# Search over biaxial strain in the (001) plane for the target minimum direct gap of Mg5Cd2O7 (I4/mmm)

This memo records a search for the biaxial strain in the (001) plane at which Mg5Cd2O7 (I4/mmm) has a minimum direct gap of 2.48 eV, within 0.02 eV, using PBE in CP2K 2026.2. Runs are available only at the following settings: -3, -1.5, 0, +1.5 and +3 %.

The search starts at 0 %, which gives 2.36 eV. Since the result falls short of the target and a single point gives no direction, a probe at +3 % follows. It returns 2.16 eV. From a straight line through the two latest results, the target falls at roughly -1.8 %. The closest available setting is -1.5 %. It yields 2.47 eV. The target of 2.48 eV is met within tolerance, and the search stops here.